For LiNbO3 (R3c), the pressure yielding a longitudinal speed of sound of 7.3 km/s to within 0.1 km/s is sought. PET-OMAD-S calculations with UPET are used for this purpose. Only the settings 0, 4, 8 and 16 GPa were accessible to the calculations.

A value of 6.6 km/s results from the initial calculation at 0 GPa. The value from the first run at an extreme setting was found to be too low, which left settings on one side only. 4 GPa was taken next and gave 6.8 km/s. Linear estimation based on the last two runs gives a setting of about 14.0 GPa. The run at 16 GPa, the closest available, results in 7.3 km/s. This result is within the tolerance, so the search was concluded.